# Finding the biaxial strain in the (001) plane that gives MnCd3Te4 (Pmm2) the wanted volume per atom

This entry tracks the search for the biaxial strain in the (001) plane that brings the volume per atom of MnCd3Te4 (Pmm2) to 33.542 Å³, within 0.030 Å³, using PBEsol calculations in the unnamed code. We only have calculations at 0, +1.5, +3 and +4.5 %, so those are the settings to choose from.

We start at 0 %, which gives 32.852 Å³. The value so far is too low. Since stretching a crystal usually gives it more volume, the next setting to try is +3 %, which gives 33.355 Å³. From the last two runs, a linear estimate gives roughly +4.1 %. The next run is at +4.5 %, the nearest available, and gives 33.527 Å³. The run at +4.5 % gives 33.527 Å³, close enough to 33.542 Å³. That took three runs in total.